So for Li4ScNbN4 (P2/m), we're looking for the strain along [100] under uniaxial stress where the density comes out at 3.890 g/cm³, within 0.006 g/cm³. The runs are PET-MAD-S 1.6, done in UPET. The choices are -3, -2, -1 and 0 %. Those are the only settings we can run.

At 0 %, the result is 3.877 g/cm³. That's our starting point.
Our value is too low. Because stretching a crystal usually lowers its density, the next step is −1 %. It gives 3.907 g/cm³.
We cannot meet the target of 3.890 g/cm³ with any setting. The two neighbours −1 % and 0 % bracket it. Each one misses. The closer one is 0 %, at 3.877 g/cm³. Straight-line interpolation gives about −0.4 %.